# Target minimum direct gap among crystals that contain selenium

The search covers 9 crystals that contain selenium, with a target minimum direct gap of 1.003 eV and a tolerance of 0.060 eV. The minimum direct gap of one candidate at a time is calculated with PBE in FLEUR MaX-R8.1. All structures were relaxed with PBEsol before these calculations.

The mean atomic mass of each candidate is already known and is listed below.

| candidate | mean atomic mass (u) |
|---|---|
| Mg3TeSe2 (P3m1) | 59.74 |
| Rb5NaSe3 (P-62m) | 76.36 |
| ZnPbSeS (P3m1) | 95.90 |
| MgHgSe2 (R3m) | 95.71 |
| MgCdHgSe3 (P3m1) | 95.70 |
| Zn3CdSe4 (P-43m) | 78.05 |
| Pb3Se2S (I4/mmm) | 135.27 |
| Be4TeSe3 (P-43m) | 50.07 |
| ZnCdHgSe3 (Imm2) | 102.55 |

In earlier results for crystals that contain selenium, the minimum direct gap is mostly smaller when the mean atomic mass is higher. This relation is used to select the next candidate. For Rb5NaSe3, the first candidate, the minimum direct gap comes out as 1.131 eV. Too high. Moving to a higher mean atomic mass, the next candidate is Zn3CdSe4 (78.05 u), with a result of 1.104 eV. With the result too high, the search turns to a higher mean atomic mass. MgCdHgSe3, with 95.70 u, gives 0.306 eV. Outcome of the screening: no match. Expected range of mean atomic mass, from the results and the search rule: 78.05 u to 95.70 u. Untried candidates in that range: none. Closest computed value: 1.104 eV, for Zn3CdSe4.